This search looked for a crystal among 10 crystals of space group P4/mmm whose effective electron mass came to 0.48 mₑ within 0.02 mₑ, calculating each candidate in turn with PBE in FLEUR MaX-R8.1. The geometries used here came from an earlier relaxation with r2SCAN. The minimum direct gap of each candidate was known from earlier calculations and is listed in the table below.

```
candidate,minimum direct gap (eV)
YScAl2N4,0.4
NaLaZr2O6,3.4
BaSrTi2O6,1.9
ScAl2GaN4,0.8
ScInN2,0.8
CsRbH2,2.2
RbKH2,2.8
RbLiH2,2.0
RbNaH2,2.1
HfSnSO2,0.7
```

Since earlier results for crystals of space group P4/mmm had mostly paired a larger minimum direct gap with a larger effective electron mass, this relation was used to pick the next candidate.

1. The first candidate, YScAl2N4, gave an effective electron mass of 0.30 mₑ.
2. Since the value was below the target, the search moved to a larger minimum direct gap with ScAl2GaN4, at 0.8 eV, which gave 0.23 mₑ.
3. Against the rule of thumb, the result for ScAl2GaN4 lay further from the target than before. The minimum direct gap thus did not account for everything, and the search proceeded. A result that low called for a larger minimum direct gap. The next candidate, RbNaH2, with a minimum direct gap of 2.1 eV, gave 0.49 mₑ.

This crystal was the one sought, and no further candidates were examined.